# Finding the pressure that gives TiHgBi2O6 (P4mm) its target lattice parameter c

The question for TiHgBi2O6 (P4mm) is at which pressure its lattice parameter c reaches 5.0999 Å, within 0.0100 Å. We answer it with LDA calculations in SIESTA. For this study, runs are limited to 0, 2, 4 and 6 GPa, with nothing in between.

First up is 6 GPa, giving 5.0325 Å. So far the result is too low. We know that pressure usually shortens the lattice parameters, so that points to 4 GPa as the next setting. It gives 5.0794 Å.

We are heading the right way, just not far enough yet. At 2 GPa the result is 5.1286 Å. The search ends without a match. 2 GPa and 4 GPa are neighbouring settings whose results bracket 5.0999 Å, yet both miss the tolerance. Best available: 4 GPa, with 5.0794 Å. Interpolating linearly between them gives about 3.2 GPa.